### A wanted Debye temperature within a set of crystals that contain silicon

Among 12 crystals that contain silicon, we look for a Debye temperature of 659 K, within 10 K. The Debye temperature of each candidate is calculated in turn, with PET-OMat-S in UPET 0.3.1.

For each candidate, the volume per atom is known from previous calculations. We list these values first.

\begin{tabular}{lrr}
\hline
candidate & structure & volume per atom (Å³) \\
\hline
Si12Sn3C & P3m1 & 21.1 \\
TiNiSi & P-62m & 13.2 \\
Ti3Co2Pt2Si & Pm & 14.3 \\
Hf2TiTaSi4 & Pmmm & 16.5 \\
SiSn & C2/m & 27.6 \\
VMoSi2C4 & P3m1 & 11.3 \\
CdSiTeC & R3m & 22.8 \\
NbMo2Si6 & C222 & 13.9 \\
Si3Ge & Cmcm & 21.1 \\
TaAlSiC & R3m & 13.4 \\
Si5GeSnC5 & P3 & 12.8 \\
Si7C & P-43m & 17.5 \\
\hline
\end{tabular}

For crystals that contain silicon, earlier results give a useful rule: the volume per atom and the Debye temperature mostly move in opposite directions, so a larger volume per atom points to a lower Debye temperature. We let this guide the search.

For Si5GeSnC5, our first candidate, the calculation gives 774 K.

The result is above the target, so the next candidate should have a larger volume per atom. We take Hf2TiTaSi4, whose volume per atom is 16.5 Å³, and get 300 K.

From the last two results, a straight line suggests a volume per atom of roughly 13.7 Å³. Among the candidates still open, NbMo2Si6 is closest with 13.9 Å³. It gives 655 K.

This result agrees with 659 K within the tolerance, and the search ends with this crystal after three runs.